Target: a band gap of 2.01 eV for SiGe5N8 (Pm), give or take 0.02 eV. The setting to find is the biaxial strain in the (010) plane. Calculations are done with PBEsol in GPAW. The available settings are -0.75, 0, +0.75 and +1.5 %. There are no runs at any other setting.

The first calculation, at 0 %, yields 2.37 eV.

-0.75 % next, since the result is too high and a single run shows no direction. It gives 2.50 eV.

Draw a straight line through the last two points: it hits the target near +2.08 %. We take +1.5 %, the closest setting, and get 2.02 eV.

Inside the tolerance. The search finishes after three runs.